# Selection of a crystal by volume per atom from crystals that contain bismuth

This search looked for a crystal among 14 crystals that contain bismuth whose volume per atom came to 33.433 Å³ within 0.900 Å³, calculating each candidate in turn with PBE in GPAW. The table below gave the known mean atomic mass of each candidate.

\begin{tabular}{lr}
\hline
candidate & mean atomic mass (u) \\
\hline
TaNbBi2 (Imm2) & 173 \\
SrCaMn2Bi4 (P4mm) & 134 \\
Cs2TlBiBr6 (Fm-3m) & 116 \\
Sr2ScBiO6 (P4/mmm) & 53 \\
CuBiTeSe (Pmc2\_1) & 120 \\
B8Bi3SbAs4 (I-4m2) & 71 \\
NaBiTe2 (R-3m) & 122 \\
Al3BiAs2O12 (C2) & 35 \\
Ca2CuBiO4 (P4/mmm) & 52 \\
VBiSe4 (Cm) & 96 \\
Mg10GaBi (C2) & 43 \\
CaMg2BiP (P3m1) & 66 \\
ScBiSb2Te4Se2 (Pm) & 117 \\
AlIn3Bi4 (P-43m) & 151 \\
\hline
\end{tabular}

Since earlier results for crystals that contain bismuth had mostly paired a higher mean atomic mass with a larger volume per atom, this relation was used to pick the next candidate.

The first candidate, Al3BiAs2O12, gave a volume per atom of 15.300 Å³.

The value lay below the target. NaBiTe2, with a higher mean atomic mass of 122 u, was calculated next and gave 33.550 Å³.

This crystal met the tolerance, and the search stopped after two runs.